The search covers 15 crystals that contain carbon. The target is a density of 4.64 g/cm³ with a tolerance of 0.30 g/cm³, and each candidate is calculated singly with SevenNet-l3i5 in SevenNet 0.13.0.

The candidates and their known mean atomic masses are listed below.

```
candidate           mean atomic mass (u)
Zr4Ta3VC4N4 (P3m1)                  66.4
ZrTaCN (P4/mmm)                     74.5
Ti6TaWC8 (P2/m)                     46.8
MgTaInC (P-6m2)                     83.0
CeC (rock salt)                     76.1
Ta4C5 (I4/m)                        87.1
VGaGeC (R3m)                        51.3
Ti2GeC (P6_3/mmc)                   45.1
Si5C (Cmc2_1)                       25.4
Ge5C (P2/m)                         62.5
Ta3WC4 (C2/c)                       96.8
VC (rock salt)                      31.5
Zr3HfC4 (C2/m)                      62.5
Si5GeC6 (P3m1)                      23.8
Ti6VSiC4 (P-6m2)                    34.5
```

Earlier results for crystals that contain carbon show that a higher mean atomic mass mostly goes with a higher density. This trend guides the choice of candidates.

For the first candidate, CeC, the density is 7.21 g/cm³. The target lies below this value. The next crystal should have a lower mean atomic mass, and Ge5C, at 62.5 u, is chosen. Its result is 5.36 g/cm³. Too high a value calls for a lower mean atomic mass. The candidate VGaGeC, with 51.3 u, is calculated next and gives 5.66 g/cm³. The result for VGaGeC moved away from the target, against the rule of thumb. The mean atomic mass is therefore not all that counts. The search goes on. Since the result is too high, a candidate with a lower mean atomic mass is chosen. Ti2GeC has a mean atomic mass of 45.1 u and gives 5.57 g/cm³. This result is too high. A crystal with a lower mean atomic mass is taken next. This is Ti6VSiC4, with a mean atomic mass of 34.5 u, and it gives 4.68 g/cm³. This crystal is therefore the one sought, and the search ends.